I want to know at which pressure the minimum direct gap of ScPdSb (half-Heusler) comes to 1.29 eV, within 0.01 eV. To find out, I run LDA calculations in GPAW. For this question, I am limited to 0, 1.5, 3 and 6 GPa.

A run at 0 GPa comes first, and it yields 1.26 eV. My first run used a setting at the end of the range, and its value came out too low. Only settings on one side remain, so I try 1.5 GPa next, which gives 1.29 eV. That meets the tolerance, and the search is complete.